# Screening crystals of space group P2_1/c by band gap

Which of 10 crystals of space group P2_1/c has a band gap of 3.144 eV, within 0.100 eV? You calculate the band gap for one candidate at a time with PBE+D3(BJ) in GPAW 26.7.0. You start from structures that were already relaxed with PBEsol. For each candidate you already know the mean atomic mass, as listed here.

\begin{tabular}{lr}
\hline
candidate & mean atomic mass (u) \\
\hline
Zn3P2O8 & 30 \\
SrGa2As2 & 75 \\
LiCdN & 44 \\
GeSnO4 & 43 \\
LiBO2 & 12 \\
Ag3O4 & 55 \\
Ag2Te & 114 \\
CaGa2As2 & 66 \\
SiGeO4 & 27 \\
LiBeN & 10 \\
\hline
\end{tabular}

Earlier results for crystals of space group P2_1/c show that a higher mean atomic mass mostly goes with a smaller band gap. We use this to choose the next candidate. The search begins with LiBO2. The calculation yields a band gap of 5.705 eV. To bring the value down, you take Ag3O4, with a higher mean atomic mass (55 u), and obtain 0.000 eV. From a linear estimate, the target sits at a mean atomic mass of about 31 u. Zn3P2O8, with 30 u, is the nearest candidate left and gives 3.707 eV. The result lies above the target. You move to a higher mean atomic mass and pick GeSnO4 (43 u), which yields 1.010 eV. After four runs, the search stops. The results and the search rule put the mean atomic mass of the wanted crystal between 30 u and 43 u. No untried candidate falls in this window, so the search returns no crystal. Of all results, Zn3P2O8 comes closest, with 3.707 eV.